The question: at which biaxial strain in the (100) plane does the density of K2Hg3Ge2S8 (C2) reach 4.480 g/cm³, within 0.005 g/cm³? Calculations with r2SCAN in GPAW answer it. Only the settings -1, -0.5, 0, +0.5 and +1 % are open to us.

The starting point is +0.5 %. There the value is 4.504 g/cm³.

So far the value is too high. We know that stretching a crystal usually lowers its density. The search therefore moves to +1 %. The result is 4.480 g/cm³.

The target was 4.480 g/cm³. This result lies within the tolerance, so we stop after two runs.